## Finding the thickness of a film with (110) faces that gives AlCo (CsCl type) a chosen density of states near the Fermi level

We want the density of states near the Fermi level of AlCo (CsCl type) to come to 0.71 states/eV per atom, give or take 0.02 states/eV per atom, by changing the thickness of a film with (110) faces. Each run is a calculation with PBE in CP2K. The structures were not relaxed with the same method: that step was done earlier with PBEsol. Only the following settings are available for runs: 6, 8, 10 and 12 Å.

A first calculation at 12 Å yields 0.51 states/eV per atom. An initial calculation at the limit of the range gave a value below the target. Only settings in one direction are therefore left, and 10 Å follows with 0.59 states/eV per atom. The last step went the right way but not far enough, so we go further, to 8 Å. This gives 0.70 states/eV per atom. That is within the tolerance, and the search is complete.